The task is to find the biaxial strain in the (0001) plane at which the mean nearest-neighbour distance of Cu3TeSe2 (P3m1) reaches 2.4353 Å, within 0.0010 Å. Calculations with PET-OMAD-S in UPET answer it. The search is limited to -1, 0, +1 and +2 %. Runs cannot be made at any other setting.

At 0 %, the first calculation gives 2.4251 Å.

The value so far is too low. It is known that stretching a crystal usually moves its atoms apart. The next setting is therefore +2 %. It gives 2.4445 Å.

A linear estimate from the last two runs points to about +1.1 %. The closest setting that can be used is +1 %. The result there is 2.4346 Å.

The result meets the target of 2.4353 Å within the tolerance. The search stops after three runs.